# SiO2 (P6_3/mmc): solving for the strain along [0001] under uniaxial stress that yields a given volume per atom

At what strain along [0001] under uniaxial stress does SiO2 (P6_3/mmc) reach a volume per atom of 17.77 Å³, to within 0.01 Å³? To find out, we run RPBE calculations in SIESTA 5.4.2 at several settings. The set of settings that can be run is fixed to -0.8, 0, +0.8 and +1.6 %.

Our first setting is -0.8 %, which gives 17.70 Å³. We know that stretching a crystal usually gives it more volume. With the current value too low, the workflow steps to 0 % and obtains 17.77 Å³. This is within the tolerance of the target, so the search stops here.